The search determines the biaxial strain in the (001) plane at which the volume per atom of Li2GeO3 (Cmc2_1) reaches 10.297 Å³ to within 0.020 Å³, using PBEsol calculations in Quantum ESPRESSO. Results are available solely for -2.4, -1.6, -0.8 and 0 %.

The first run, at 0 %, gives 10.624 Å³.

The result is too high, and because stretching a crystal usually gives it more volume, the correction points toward -1.6 %. The run there gives 10.403 Å³.

A linear estimate places the target at about -2.37 %. The run at the nearest setting, -2.4 %, yields 10.289 Å³.

The target of 10.297 Å³ is thus met within the tolerance.

The table below gives every run in sequence.

| strain (%) | volume per atom (Å³) |
|---|---|
| 0 | 10.624 |
| -1.6 | 10.403 |
| -2.4 | 10.289 |